## Films that contain carbon with a prescribed minimum direct gap

The target is a minimum direct gap of 2.45 eV, within 0.09 eV, among 8 films that contain carbon. Each candidate is calculated in turn with r2SCAN, using GPAW. The table lists the mean nearest-neighbour distance for each candidate, known from earlier calculations.

| candidate | crystal structure | film | mean nearest-neighbour distance (Å) |
|---|---|---|---|
| HfC(0001) | P6_3/mmc | 7.0 Å | 2.22 |
| HfSiC2(11-20) | P3m1 | 8.4 Å | 1.91 |
| LiC(100) | Immm | 9.1 Å | 1.72 |
| MgC2(001) | I4/mmm | 11.2 Å | 1.57 |
| SrC2(110) | I4/mmm | 11.6 Å | 1.76 |
| SiGe2C(11-20) | P3m1 | 7.1 Å | 2.05 |
| Si2GeC5(010) | Cm | 6.0 Å | 1.63 |
| CaC2(001) | I4/mmm | 6.3 Å | 1.68 |

For films that contain carbon, earlier results show that the minimum direct gap is mostly smaller where the mean nearest-neighbour distance is larger. This rule guides which candidate comes next. For HfC(0001), the first candidate, the calculation gives 1.09 eV. Since the result falls short of the target, HfSiC2(11-20) follows, its mean nearest-neighbour distance being smaller at 1.91 Å. The result is 1.55 eV. With the result too low, SrC2(110) is chosen for its smaller mean nearest-neighbour distance of 1.76 Å. It returns 2.39 eV. That value meets the target of 2.45 eV, so this crystal is the one looked for.